Finding a crystal with a wanted mean nearest-neighbour distance among crystals that contain oxygen

Which of 12 crystals that contain oxygen has a mean nearest-neighbour distance of 2.7334 Å, within 0.0200 Å? We compute the mean nearest-neighbour distance one candidate at a time with PBEsol in the unnamed code.

Listed below is the mean atomic mass of each candidate, already known:

| candidate | mean atomic mass (u) |
|---|---|
| ZnCdSb2O7 (Imma) | 48.48 |
| Cs2Ag2SiGeO6 (C2) | 56.52 |
| Al2GaAg3O6 (C2/m) | 45.27 |
| La2O3 (R-3c) | 65.16 |
| MgZn2O3 (Cmc2_1) | 33.84 |
| HfCdO3 (R3c) | 67.78 |
| ScAlGa4In2O12 (P1) | 38.62 |
| ScRuBi2O6 (P4/mmm) | 66.00 |
| ZrHfSi2O8 (I-4m2) | 37.82 |
| Ga2O3 (R-3) | 37.49 |
| Sr6GeSnO2 (Pmma) | 74.91 |
| SrCa5Nb2O8 (I4/mmm) | 37.61 |

Earlier results show that, for crystals that contain oxygen, the mean nearest-neighbour distance is mostly larger when the mean atomic mass is higher. This guides which candidate comes next.

1. First up is Ga2O3: 1.9186 Å.
2. Since the value is too low, we pick Sr6GeSnO2 with its higher mean atomic mass (74.91 u) and obtain 2.7216 Å.

That is within tolerance. This crystal is the one looked for, and the search ends.